The target is a density of 11.0 g/cm³ with a tolerance of 0.2 g/cm³, among 9 crystals of space group P3m1 that contain bismuth. Calculations use MACE-MPA-0 in MACE, one candidate at a time.

The table lists the known mean atomic mass of every candidate.

```
candidate  mean atomic mass (u)
CuBiO2                     76.1
AuPd3SnBi                 140.7
YGaBi2                    144.1
AlGaBi2                   128.7
NiAuSnBi                  145.8
AlInBiAs                  106.4
PdPtBiSb                  158.1
CuAg2Bi                   122.1
ZnInNiBi                  112.0
```

Earlier calculations on crystals of space group P3m1 that contain bismuth show mean atomic masses and densities rising mostly together: a higher mean atomic mass tends to come with a higher density. The search relies on this. The search starts with PdPtBiSb, which yields 11.7 g/cm³. The result lies above the target. A crystal with a lower mean atomic mass comes next, NiAuSnBi (145.8 u), and gives 11.1 g/cm³. This crystal is the one that was looked for, so the search ends after two runs.